# Looking through point defects in crystals that contain titanium for a set value of change in volume per atom

Runs with PBE+D3(BJ) in GPAW are made on 11 point defects in crystals that contain titanium, one candidate at a time, to find one with a change in volume per atom of −2.344 % to within 0.200 %.

From earlier work, the distance to the site's neighbours of each candidate is as follows.

<table>
<tr><th>candidate</th><th>crystal structure</th><th>defect</th><th>mean distance to neighbours (Å)</th></tr>
<tr><td>TiPtSnSe6</td><td>P3m1</td><td>As-doped, cell of 36 atoms</td><td>2.66</td></tr>
<tr><td>Ti2Sn2Te3S5</td><td>Pm</td><td>20% Cl</td><td>2.76</td></tr>
<tr><td>TiSnSeS3</td><td>P3m1</td><td>16.7% As</td><td>2.61</td></tr>
<tr><td>HfTiS4</td><td>P-3m1</td><td>Bi-doped, cell of 24 atoms</td><td>2.96</td></tr>
<tr><td>ZrTiSe4</td><td>P2/m</td><td>25% Bi, −1.5% biaxial strain in the (100) plane</td><td>2.99</td></tr>
<tr><td>TiSn3Se4S4</td><td>P3m1</td><td>Sb-doped, cell of 36 atoms</td><td>2.72</td></tr>
<tr><td>TiSnSe2S2</td><td>P3m1</td><td>25% P</td><td>2.65</td></tr>
<tr><td>TiSn3Se8</td><td>P-3m1</td><td>Sb-doped, cell of 36 atoms</td><td>2.75</td></tr>
<tr><td>HfTiTe2Se2</td><td>P3m1</td><td>P-doped, cell of 24 atoms</td><td>2.43</td></tr>
<tr><td>TiPtTe2Se2</td><td>P3m1</td><td>8.33% Bi</td><td>2.74</td></tr>
<tr><td>Hf3TiSe8</td><td>P2/m</td><td>Br-doped, cell of 24 atoms</td><td>2.77</td></tr>
</table>

Among point defects in crystals that contain titanium, a larger distance to the site's neighbours has mostly gone with a larger change in volume per atom in earlier results. The search uses this as a guide.

The first candidate is Br-doped Hf3TiSe8, and its change in volume per atom comes out as 0.476 %.

That is too high, so a crystal with a smaller distance to the site's neighbours is next: TiSnSeS3 with 16.7% As, whose distance to the site's neighbours is 2.61 Å. It gives −0.776 %.

Too high. Moving to a smaller distance to the site's neighbours, we try P-doped HfTiTe2Se2 (2.43 Å), which gives −2.219 %.

That matches the target of −2.344 %. Search closed after three runs.